We sought the biaxial strain in the (11-20) plane at which the density of AlCuSeS (R3m) reaches 4.117 g/cm³, within 0.006 g/cm³, using PBE calculations in the unnamed code. Only the settings -2.25, -1.5, -0.75 and 0 % can be computed.

A first calculation at -0.75 % yielded 4.036 g/cm³.

So far the result is too low. It is known that stretching a crystal usually lowers its density. The search therefore moves to -1.5 %. There the value is 4.079 g/cm³.

A linear estimate from the last two runs places the target near -2.16 %. We used the nearest available setting, -2.25 %, and obtained 4.121 g/cm³.

This lies within the tolerance of the target value. No further runs are needed.

The following table summarizes every run in the sequence in which it was carried out.

```
strain (%)  density (g/cm³)
-0.75                 4.036
-1.5                  4.079
-2.25                 4.121
```